**A crystal with a target c-axis phonon-limited resistivity at 300 K among crystals of space group P4/mmm**

The question is which of 11 crystals of space group P4/mmm has a c-axis phonon-limited resistivity at 300 K within 5.00 μΩ cm of 27.35 μΩ cm. Calculations with PBEsol in the unnamed code are made for one candidate after another. The candidates are listed below together with their Drude plasma energy. Each value is taken from earlier calculations.

| candidate | Drude plasma energy (eV) |
|---|---|
| TiWGe4 | 4.540 |
| HfTiCO | 6.457 |
| NiRu | 7.514 |
| ZnNi | 6.403 |
| Ta3AlRu2 | 3.987 |
| NiIr3 | 7.538 |
| HfNbSi2 | 4.410 |
| SrCuO2 | 4.126 |
| Al3Cu | 9.371 |
| Zr2Hf2O | 4.863 |
| Nb3AlCu2 | 5.274 |

Earlier results for crystals of space group P4/mmm show that those with a higher Drude plasma energy mostly have a lower c-axis phonon-limited resistivity at 300 K. This guides the choice of candidates.

1. Beginning with Al3Cu, the calculated c-axis phonon-limited resistivity at 300 K is 5.23 μΩ cm.
2. A result that is too low calls for a lower Drude plasma energy. The candidate NiIr3 has 7.538 eV. It yields 8.66 μΩ cm.
3. Being below the target, this calls for a candidate with a lower Drude plasma energy. NiRu, at 7.514 eV, gives 11.55 μΩ cm.
4. Since the result is too low, HfTiCO is chosen next for its lower Drude plasma energy of 6.457 eV. It yields 24.23 μΩ cm.

With this result, the target of 27.35 μΩ cm is met within the tolerance. The crystal sought has thus been found.